Finding the thickness of a film with (0001) faces at which NbMo2 (CdI2 type) has the required density of states near the Fermi level

For NbMo2 (CdI2 type), the thickness of a film with (0001) faces that gives a density of states near the Fermi level of 0.98 states/eV per atom, within 0.02 states/eV per atom, is sought here with PBE in FLEUR MaX-R8.1. The accessible settings are limited to 5.6, 8.4, 11.2 and 14 Å, and no intermediate values can be run.

The search starts at 14 Å, which gives 0.81 states/eV per atom. With the first run at the end of the available range and its result too low, all remaining candidates lie on one side. 8.4 Å is tried next and gives 0.98 states/eV per atom. Here the result falls within the tolerance, which concludes the search.